At which biaxial strain in the (0001) plane does V2Sn3Se2S8 (P3m1) have a density of states near the Fermi level of 0.362 states/eV per atom? A deviation of up to 0.005 states/eV per atom is accepted. The search uses PBE+D3(BJ) calculations run in VASP. Only the settings -3, -1.5, 0, +1.5 and +3 % are available for runs.

The first run is made at -1.5 %. It gives 0.394 states/eV per atom. This is above the target. A second point is needed to see the trend. It is taken at 0 % and gives 0.426 states/eV per atom. By a straight line through the last two points, the target lies near -3.0 %. -3 % is the nearest setting available. It yields 0.364 states/eV per atom. The target of 0.362 states/eV per atom is met within the tolerance. The search stops here.